# Strain along [0001] under uniaxial stress as a route to a target volume per atom in TiS (NiAs type)

Which strain along [0001] under uniaxial stress gives TiS (NiAs type) a volume per atom of 14.207 Å³, within 0.007 Å³, is determined here by calculations with PBEsol in VASP. Runs could be performed at -1.6, -0.8, 0, +0.8 and +1.6 % and at no other settings.

The first run, at -0.8 %, gives 14.242 Å³. Here the value was too high, and stretching a crystal usually gives it more volume. The next setting chosen on that basis was -1.6 %, giving 14.209 Å³. The result falls within the tolerance, which concluded the search.